**Screening of crystals of space group P6/mmm by density**

This section looks for a density of 10.21 g/cm³, to within 0.60 g/cm³, among 14 crystals of space group P6/mmm. The density of each candidate is computed separately with r2SCAN in the unnamed code.

Each candidate's mean atomic mass is known beforehand and is given here.

```json
[
  {"candidate": "Lu", "mean atomic mass (u)": 175},
  {"candidate": "KCl", "mean atomic mass (u)": 37},
  {"candidate": "CdO2", "mean atomic mass (u)": 48},
  {"candidate": "TlGe2", "mean atomic mass (u)": 117},
  {"candidate": "Ag", "mean atomic mass (u)": 108},
  {"candidate": "FeGe", "mean atomic mass (u)": 64},
  {"candidate": "Os", "mean atomic mass (u)": 190},
  {"candidate": "Se", "mean atomic mass (u)": 79},
  {"candidate": "SnP2", "mean atomic mass (u)": 60},
  {"candidate": "V2I", "mean atomic mass (u)": 76},
  {"candidate": "Zr2B", "mean atomic mass (u)": 64},
  {"candidate": "Tl", "mean atomic mass (u)": 204},
  {"candidate": "Zr", "mean atomic mass (u)": 91},
  {"candidate": "Pt", "mean atomic mass (u)": 195}
]
```

The choice is guided by earlier results for crystals of space group P6/mmm, in which a higher mean atomic mass mostly coincides with a higher density.

A first calculation for V2I gives 7.26 g/cm³. Below the target, the search moves to a higher mean atomic mass and takes Ag (108 u). This gives 10.14 g/cm³. This crystal meets the target of 10.21 g/cm³ within the tolerance, and the search stops.